**Finding the biaxial strain in its plane that gives Bi3SbTe6 (single layer) the mean nearest-neighbour distance we want**

At which biaxial strain in its plane does Bi3SbTe6 (single layer) reach a mean nearest-neighbour distance of 3.0629 Å, within 0.0008 Å? We answer that by running r2SCAN calculations in VASP. Keep in mind that the choices are 0, +0.8, +1.6 and +3.2 %. We can't do a run at any other setting.

We start at +0.8 % and get 3.0685 Å. The value so far is too high, and we know that stretching a crystal usually moves its atoms apart. That points us to 0 %, which gives 3.0624 Å. That lands inside the tolerance around the target of 3.0629 Å, so we stop.